Which of these 12 crystals of the Cu3Au type has a maximum zone-centre phonon frequency without LO shift of 273 cm⁻¹, within 5 cm⁻¹? The maximum zone-centre phonon frequency without LO shift is calculated with LDA in VASP, one candidate at a time.

Here are the candidates together with their volume per atom, as found in earlier calculations.

```
candidate  volume per atom (Å³)
InAu3                    17.530
Ag3Bi                    19.009
CoNi3                    10.054
Ti3Hg                    16.445
Fe3Au                    12.262
Pd3Pb                    16.065
Ag3Hg                    17.023
LaGe3                    20.640
ScPt3                    15.188
Ce3Ga                    22.384
LiIn3                    21.539
NbRh3                    14.049
```

The choice here is guided by earlier results for crystals of the Cu3Au type, where a larger volume per atom has mostly come with a lower maximum zone-centre phonon frequency without LO shift.

1. First up is LaGe3, with a result of 190 cm⁻¹.
2. That is too low, so the next candidate has a smaller volume per atom: ScPt3, with 15.188 Å³. It gives 238 cm⁻¹.
3. A linear estimate based on the last two results gives a volume per atom of about 11.213 Å³. Since Fe3Au is nearest among those left, at 12.262 Å³, it is calculated next and gives 274 cm⁻¹.

So this is the crystal in question, and the search stops after three runs.